Our question is this: which pressure brings the maximum zone-centre phonon frequency without LO shift of ZnNi2Ge (Heusler) to 209.2 cm⁻¹, to within 0.9 cm⁻¹? To find out, we run calculations with PBE in the unnamed code. We can only run the calculations at the following settings: 0, 1.5, 3 and 6 GPa. Values in between are not available.

Our first run is at 0 GPa. It gives 204.6 cm⁻¹.

Here is what we know so far: the first run used the end of the range, and its value is too low. The remaining settings all lie on one side of it. Trying 1.5 GPa next, we get 209.2 cm⁻¹.

Good, that lies within the tolerance of the target value. The search ends here.